At which strain along [1-100] under uniaxial stress does the density of TiMoN2 (P-6m2) reach 7.229 g/cm³, to within 0.008 g/cm³? Calculations with PBE in GPAW 26.7.0 answer the question. The available runs cover -2.4, -1.2, 0, +1.2 and +2.4 % and nothing in between.

We start at 0 % and obtain 7.276 g/cm³.
It is known that stretching a crystal usually lowers its density. With the current value too high, the search moves to +1.2 % and obtains 7.235 g/cm³.
The value meets the target of 7.229 g/cm³ within the tolerance. The search is complete after two runs.